The target is a density of 5.49 g/cm³ ± 0.02 g/cm³ for Ga2In4As5P (P3m1). The pressure is varied, and each setting is evaluated with PBEsol in VASP. Of all conceivable settings, runs are possible only at 0, 1.5, 3 and 4.5 GPa.

The first run, at 0 GPa, gave 5.36 g/cm³.

As the result is too low and pressure raises the density, the search was moved accordingly. With 1.5 GPa, 5.49 g/cm³ was obtained.

With this result inside the tolerance, the search was concluded after two runs.